Goal: a minimum direct gap of 0.834 eV for GaAlAs2 (P-4m2), within 0.030 eV, by tuning the biaxial strain in the (110) plane. Calculations: G0W0@LDA in ABINIT. The structures are not relaxed at this level. I took them from a PBE relaxation done beforehand. The settings open to me are -1.5, 0, +1.5 and +3 %, and nothing else.

At +1.5 % the result is 1.055 eV. The value is above the target. To find out which way to move, I ran 0 %, which gives 1.277 eV. A straight line through the last two runs reaches the target at about +3.0 %. The nearest setting available is +3 %, which gives 0.831 eV. This is within tolerance, so the search ends after three runs.

All runs from this entry, in the order I carried them out, are in the table below.

```
strain (%)  minimum direct gap (eV)
1.5                           1.055
0                             1.277
3                             0.831
```